**Searching among crystals that contain arsenic for a chosen transverse speed of sound**

We look for a crystal with a transverse speed of sound of 3.668 km/s, within 0.080 km/s, among 14 crystals that contain arsenic. Each candidate is calculated separately with MACE-MPA-0, using MACE.

For each candidate, the volume per atom has been computed before. The following table lists these values.

| candidate | structure | volume per atom (Å³) |
|---|---|---|
| Ga3InAsN3 | Amm2 | 15.28 |
| Al2GaBAs4 | Pmm2 | 21.06 |
| Al4As3PO16 | I-4 | 17.22 |
| Ga12BiSb4AsP6 | Cm | 24.95 |
| Nb2AsP | Pmm2 | 16.52 |
| CdSnAsP | R3m | 27.94 |
| Ga3AsP2 | I-4m2 | 21.77 |
| Al2Ga2Sb3As | Pm | 28.33 |
| Nb6SiAs | Pm-3 | 17.01 |
| B3SbAsP | Imm2 | 14.53 |
| MnMoAsP | P3m1 | 14.21 |
| Mg2Ge2As3P | C2 | 24.70 |
| In12BiSb4AsP6 | Cm | 30.87 |
| In4SbAsN2 | P3m1 | 23.49 |

Among crystals that contain arsenic, a larger volume per atom has mostly gone together with a lower transverse speed of sound in earlier results, and the search uses this as a guide. The first calculation, for Al2GaBAs4, yields a transverse speed of sound of 2.830 km/s. The result lies below the target, so the next choice is MnMoAsP, with a smaller volume per atom of 14.21 Å³. This gives 3.658 km/s. That value is close enough to the target of 3.668 km/s, so this crystal is the one sought.